Screening crystals that contain gallium for a specified band gap

The question was which of 8 crystals that contain gallium has a band gap of 3.34 eV, within 0.10 eV. The band gap was calculated with HSE06@PBE in GPAW, for one candidate at a time. The calculations were done on structures that had previously been relaxed with PBEsol.

Below, each candidate is given with its mean atomic mass, which was known in advance.

| candidate | mean atomic mass (u) |
|---|---|
| AlGa3SbAsP2 (Aem2) | 62 |
| TaGaPb2N4 (P4mm) | 90 |
| Mg2Al3GaO8 (R-3m) | 23 |
| Ga6AsN5 (P31m) | 47 |
| Al2GaInN4 (I-4) | 37 |
| GaIn3As2P2 (Amm2) | 78 |
| Al3GaIn2As3P3 (Cm) | 58 |
| Ga3AlN4 (Cc) | 37 |

Among crystals that contain gallium, earlier results indicate that the band gap is mostly smaller where the mean atomic mass is higher. This served as a guide in the search. The search was started with TaGaPb2N4, which gave 1.12 eV. Too low a result was obtained, and the next candidate, AlGa3SbAsP2, was picked for its lower mean atomic mass of 62 u. Its result is 1.15 eV. Too low, so the search moved to a lower mean atomic mass, choosing Al2GaInN4 at 37 u. It gave 3.29 eV. The target of 3.34 eV is met within the tolerance, so this crystal is the one that was sought.